## A worked search: formation energy across crystals of space group P2/m

Which of 10 crystals of space group P2/m has a formation energy of -1.48 eV/atom, to within 0.10 eV/atom? We calculate the formation energy for one candidate at a time, using MACE-MPA-0 in MACE. Before we begin, it helps to look at the mean nearest-neighbour distance of each candidate, known from earlier calculations.

```
candidate   mean nearest-neighbour distance (Å)
HfSn3O8                                    2.09
CoCu2Pt                                    2.61
ZnCdPb6Se8                                 2.86
ScAlGa2N4                                  2.11
BaSrBi4O12                                 2.21
PtIr3                                      2.68
HfSi3O8                                    1.82
Fe3WSb4                                    2.61
ZrTiCr2N4                                  2.10
HfGe3O8                                    1.93
```

Among crystals of space group P2/m, a larger mean nearest-neighbour distance has mostly gone with a higher formation energy in earlier results, and this helps us decide what to try next. Our first calculation is for HfSi3O8, and it gives -2.90 eV/atom. That falls short of the target, so we choose a candidate with a larger mean nearest-neighbour distance, namely BaSrBi4O12 at 2.21 Å. The calculation gives -1.53 eV/atom. The result is near enough to -1.48 eV/atom, and this crystal is the one we wanted.